# The biaxial strain in the (0001) plane at which ZrMoCN (P-3m1) reaches a given strain normal to the plane

This part of the data set asks at which biaxial strain in the (0001) plane the strain normal to the plane of ZrMoCN (P-3m1) reaches 1.2 %, within 0.2 %. The answer comes from calculations with PET-MAD-S 1.6 in UPET 0.3.1. Within this data set, results can only be looked up at -3, -1.5, +1.5 and +3 %.

At +3 %, the first calculation gives −1.9 %.

We know that a crystal that is stretched in a plane usually gets thinner across it. With the value so far too low, the next run is placed at −1.5 %. It gives 1.2 %. The result is within the tolerance, so the search stops here.